### On the thickness of a film with (110) faces required for a given mean nearest-neighbour distance of LiIn (CsCl type)

At what thickness of a film with (110) faces does the mean nearest-neighbour distance of LiIn (CsCl type) reach 2.9416 Å, to within 0.0010 Å? This question is addressed here by calculations with PBEsol in SIESTA 5.4.2. The set of settings at which calculations were possible is limited to 4.7, 9.4, 14.2 and 18.9 Å.

The first calculation, at 18.9 Å, gives 2.9377 Å. A value that is too low at an extreme setting leaves only one direction open. Accordingly, 14.2 Å was examined next, and it gave 2.9413 Å. This value meets the target of 2.9416 Å within the tolerance, so no further runs are required.